### A target ionisation energy among films that contain potassium

Calculations with PBEsol in the unnamed code are run on 10 films that contain potassium in turn. The aim is an ionisation energy of 5.62 eV. The tolerance is 0.09 eV.

Each candidate has a mean nearest-neighbour distance from earlier calculations. These values are collected in the following table.

| candidate | crystal structure | film | mean nearest-neighbour distance (Å) |
|---|---|---|---|
| KNa2Cl3(010) | Immm | 11.8 Å | 2.8426 |
| KLaTi2O6(100) | I-42m | 5.5 Å | 1.9670 |
| K2NaAlF6(110) | Fm-3m | 8.6 Å | 2.0240 |
| KF(110) | rock salt | 9.4 Å | 2.5736 |
| KAuS(100) | Cmcm | 9.4 Å | 2.5857 |
| KBrO3(11-20) | R3m | 5.9 Å | 1.8778 |
| KSbO3(10-11) | R-3 | 13.6 Å | 2.0976 |
| KNa2AsO4(100) | I-42m | 11.5 Å | 1.9659 |
| K2BiSbTe4(010) | C2/m | 4.5 Å | 2.9724 |
| KClO3(11-20) | R3m | 17.1 Å | 1.7587 |

Among films that contain potassium, a larger mean nearest-neighbour distance mostly goes with a lower ionisation energy. The search uses this to choose the next candidate.

The search begins with K2BiSbTe4(010), which gives an ionisation energy of 4.27 eV.

This result is too low. The next candidate therefore has a smaller mean nearest-neighbour distance. It is KF(110), with a mean nearest-neighbour distance of 2.5736 Å. Its result is 5.63 eV.

The sought crystal has been found. No further candidates are checked.